**K2Ag4S3 (C2/m): choice of share of K replaced by Na for a target density**

Question: which share of K replaced by Na brings the density of K2Ag4S3 (C2/m) to 5.12 g/cm³, within 0.02 g/cm³? Method: PBEsol in VASP 6.6.1. The choice of setting is limited to 0, 25, 50, 75 and 100 %.

At 100 %, the first result is 5.40 g/cm³. The first run sat at the edge of the available settings. It came out too high. Settings on only one side are left to try. The run with 75 % gives 5.30 g/cm³. The last two points, joined by a straight line, meet the target at about 30 %. The closest setting on offer is 25 %. There the value is 5.11 g/cm³. The search ends here, after three runs. The result is within the tolerance.